## Setting the biaxial strain in the (110) plane to match a wanted density for Zr4HfN5 (I4/mmm)

The question here is at which biaxial strain in the (110) plane the density of Zr4HfN5 (I4/mmm) reaches 8.49 g/cm³, within 0.02 g/cm³. We answer it with PBEsol calculations in VASP. You can choose from 0, +0.75, +1.5 and +2.25 %. Other settings cannot be run.

To begin, we calculate at 0 %. The result is 8.70 g/cm³.
The result so far is too high. Since stretching a crystal usually lowers its density, the next run moves to +0.75 %, which gives 8.59 g/cm³.
The last two results, joined by a straight line, point to about +1.43 %. Running at the nearest available setting, +1.5 %, gives 8.49 g/cm³.
The result falls within the tolerance, which completes the search.

Here is the full list of runs described above, from first to last.

| strain (%) | density (g/cm³) |
|---|---|
| 0 | 8.70 |
| 0.75 | 8.59 |
| 1.5 | 8.49 |